Target maximum lasting d-shell moment: a search over crystals that contain manganese

Among 15 crystals that contain manganese, which reaches a maximum lasting d-shell moment of 4.66 μB to within 0.10 μB? Calculations with w2dynamics at the PBEsol+DMFT level, one crystal at a time, decide it. These calculations use structures relaxed with PBEsol. The calculations assume a paramagnet at 600 K. Earlier calculations give the maximum instantaneous d-shell moment of each candidate:

| candidate | structure | max. instantaneous moment of a d shell (μB) |
|---|---|---|
| Mn3CdGe2 | P6/mmm | 2.861 |
| MnInCu4 | P6_3mc | 3.783 |
| MnGe2 | I4/mcm | 2.194 |
| Mn2FeC6N6 | P-31m | 4.757 |
| MnCd2 | P4/mmm | 3.501 |
| SrMnWO6 | P312 | 3.151 |
| Mn2C | I4/mcm | 2.000 |
| MnB | I4_1/amd | 2.149 |
| RbMnP | P4/nmm | 2.567 |
| Mn2AlCo | F-43m | 2.846 |
| MnIr3 | Cu3Au type | 2.598 |
| Mn4Co2SiGe | P-4m2 | 3.139 |
| BaMn2Sn2 | I4/mmm | 3.691 |
| Mn3Ga4 | Immm | 3.261 |
| Mn4N | Pm-3m | 3.361 |

Among crystals that contain manganese, a larger maximum instantaneous d-shell moment has mostly gone with a larger maximum lasting d-shell moment in earlier results. The choice follows this. Starting with Mn3CdGe2, the maximum lasting d-shell moment comes out as 2.43 μB. Too low. Next is Mn2FeC6N6, with the larger maximum instantaneous d-shell moment of 4.757 μB, giving 4.73 μB. This lies close enough to the target of 4.66 μB, which makes this crystal the answer.